This search goes through 12 crystals of space group P4/mmm, calculating the maximum atomic spin moment of each in turn with optB88-vdW in VASP 6.6.1, until one reaches 2.8 μB within 0.1 μB.

Earlier calculations give the volume per atom of each candidate:

| candidate | volume per atom (Å³) |
|---|---|
| SrNiO2 | 13.0 |
| MnPt | 15.0 |
| MgCo3O4 | 9.3 |
| Ni6PdPt | 12.1 |
| MnNi6Pt | 11.7 |
| KFeF3 | 13.9 |
| FeNi6Pt | 11.6 |
| SrCrO2 | 13.7 |
| TaCrN2 | 10.0 |
| TaVN2 | 10.0 |
| MgCu3O4 | 9.5 |
| Fe2CoNi | 11.2 |

Earlier results for crystals of space group P4/mmm show that those with a larger volume per atom mostly have a larger maximum atomic spin moment. This guides the choice. First up: MgCo3O4, with a maximum atomic spin moment of 2.5 μB. Too low. Turning to a larger volume per atom, the next candidate is TaVN2 (10.0 Å³), which gives 1.0 μB. Contrary to the rule of thumb, TaVN2 takes the result away from the target, showing that volume per atom is not the whole story. Searching continues. Since the result falls short of the target, SrNiO2 follows, with a larger volume per atom of 13.0 Å³, and yields 0.4 μB. The result for SrNiO2 moved away from the target, against the rule of thumb, so volume per atom is not all that counts. The search goes on. Since the result falls short of the target, MnPt follows, with a larger volume per atom of 15.0 Å³, and yields 3.8 μB. From the last two results, a straight line points to a volume per atom near 14.4 Å³. Running KFeF3, at 13.9 Å³, gives 3.6 μB. Since the result exceeds the target, SrCrO2 follows, with a smaller volume per atom of 13.7 Å³, and yields 2.8 μB. The search ends here, after six runs: this crystal meets the target, 2.8 μB.